This page follows a search among 10 crystals of space group P3m1 for a density of 5.64 g/cm³, within 0.06 g/cm³. Each candidate gets its own MS2 calculation in GPAW. The known mean atomic mass of every candidate appears in the following table.

```
candidate   mean atomic mass (u)
GaBP2                         36
Al2InSb2As                    81
MgZnSeS                       50
AlGa2AsP2                     51
Al2GaAs3                      58
GaInSb2                      107
Al2InAsP2                     51
Al2AsP                        40
ScAlN2                        25
Al3As2P                       44
```

For crystals of space group P3m1, earlier results link a higher mean atomic mass to a higher density in most cases, and we pick candidates accordingly. Our first calculation, for Al3As2P, yields 3.28 g/cm³. Too low, so we pick GaInSb2, with a higher mean atomic mass of 107 u, and get 5.65 g/cm³. This crystal meets the target of 5.64 g/cm³, so the search ends after two runs.